The question is at which biaxial strain in the (001) plane the strain normal to the plane of AlGa2P3 (I-4m2) reaches -0.8 %, within 0.2 %. Calculations with MACE-MPA-0 in MACE provide the answer. Calculations are available only at -1.5, -0.75, +0.75 and +1.5 %, so the search is confined to these settings.

The first calculation, at -0.75 %, gives 0.8 %. Because a crystal that is stretched in a plane usually gets thinner across it, a result that is too high points to the side of the range where +1.5 % lies, and the run at that setting gave -1.7 %. A straight line through the last two results reaches the target at about +0.69 %. The nearest available setting is +0.75 %, which gives -0.8 %. This lies within the tolerance, and the search ended there.

A summary of every run described above, listed in chronological order, is provided in the table below.

```
strain (%)  normal strain (%)
-0.75                     0.8
1.5                      -1.7
0.75                     -0.8
```